**Elastic constant C12 across a set of crystals that contain gallium**

This section looks for an elastic constant C12 of 153.26 GPa, to within 3.00 GPa, among 10 crystals that contain gallium. The elastic constant C12 of each candidate is computed separately with MACE-MPA-0 in MACE 0.3.16.

Earlier calculations give the formation energy for every candidate, as shown in the following table.

```
candidate           formation energy (eV/atom)
GaIn2SbAs2 (I-4m2)                      -0.199
Ga5SbAs4 (R3m)                          -0.292
LiGaPb2O6 (P-31m)                       -1.258
Ga3InB4O12 (R32)                        -2.235
Zn2GaIn3O8 (R-3m)                       -1.712
Al2Ga3SbAs4 (R3m)                       -0.346
Al7GaCu4 (R3m)                          -0.172
Al3GaCu4O8 (P-3m1)                      -2.014
Al2GaInS6 (P-3m1)                       -0.699
Ga7As3PN3 (R3m)                         -0.158
```

The choice is guided by earlier results for crystals that contain gallium, in which a higher formation energy mostly coincides with a lower elastic constant C12. We start with Ga5SbAs4, which gives 35.76 GPa. Being below the target, this calls for a lower formation energy. Ga3InB4O12, at -2.235 eV/atom, gives 154.60 GPa. The crystal matches the target value 153.26 GPa within the tolerance, which ends the search.